The search asks which of 14 crystals that contain calcium has a formation energy of -0.3285 eV/atom, within 0.0800 eV/atom. The formation energy is calculated with PBEsol in VASP, one candidate at a time.

The following table lists the candidates together with their volume per atom, which earlier calculations had already provided.

```
candidate            volume per atom (Å³)
Ca2Pb2BiSbS (I4mm)                   31.1
SrCaN (P2/c)                         26.0
BaCaSn2O6 (Pmm2)                     13.7
Ca2MgC3N6 (C2/m)                     13.0
SrCaTiNbO6 (Pmmm)                    12.2
SrCaSn2Se6 (Imm2)                    27.5
Ca2InSbO6 (P4/mmm)                   13.3
CaZnSO (Pmm2)                        16.9
SrCaPb2S6 (I-42m)                    26.7
CaCu2GeTe4 (I-42m)                   29.6
CaPd2 (cubic Laves)                  18.3
CaHgGeSb2 (P-6m2)                    29.8
CaScAl4 (Pmma)                       19.2
CaGa2H2 (P-3m1)                      13.7
```

For crystals that contain calcium, earlier results show that the volume per atom and the formation energy mostly rise together, with a larger volume per atom usually meaning a higher formation energy. This pattern guided which candidates were tried. The search begins with SrCaN, and the calculation gives -0.7423 eV/atom. Since the value lies below the target, the search moves to a larger volume per atom and takes CaCu2GeTe4 (29.6 Å³), which yields -0.3415 eV/atom. This crystal is therefore the one the search was looking for, found after two runs.